Aim: find among 10 crystals that contain sulfur one whose density is 4.2 g/cm³, within 0.1 g/cm³. Candidates are run one by one with PET-OMat-S+D3(BJ) in UPET.

The mean atomic mass is available for all the candidates, as follows.

| candidate | structure | mean atomic mass (u) |
|---|---|---|
| InBi3S6 | R-3m | 93.41 |
| Ba3SrS6 | Imm2 | 69.20 |
| Zn3Pb3Te5S | P3m1 | 123.98 |
| Zn4Te2SeS | P-42m | 78.47 |
| Al5Ga3Te2Se3S3 | P3m1 | 58.27 |
| HfSn2Se5S | Cm | 93.65 |
| Zn2SeS | Pmc2_1 | 60.45 |
| Y2SeS2 | P-3m1 | 64.18 |
| SnSeS | P2_1/m | 76.58 |
| HfS2 | CdI2 type | 80.87 |

Earlier results for crystals that contain sulfur show that those with a higher mean atomic mass mostly have a higher density, which guides the choice here.

The first candidate is Al5Ga3Te2Se3S3, and its density comes out as 3.9 g/cm³. As the result is below the target, the next candidate should have a higher mean atomic mass. Y2SeS2, at 64.18 u, comes out at 3.3 g/cm³. Against expectation, Y2SeS2 lands further from the target. Mean atomic mass is evidently not the only factor, and the search continues. As the result is below the target, the next candidate should have a higher mean atomic mass. HfS2, at 80.87 u, comes out at 6.2 g/cm³. Linear estimate from the last two results: a mean atomic mass of about 69.36 u. The closest remaining candidate is Ba3SrS6, at 69.20 u, which gives 4.2 g/cm³. With 4.2 g/cm³ for Ba3SrS6, the target of 4.2 g/cm³ is met, and the search ends after four runs.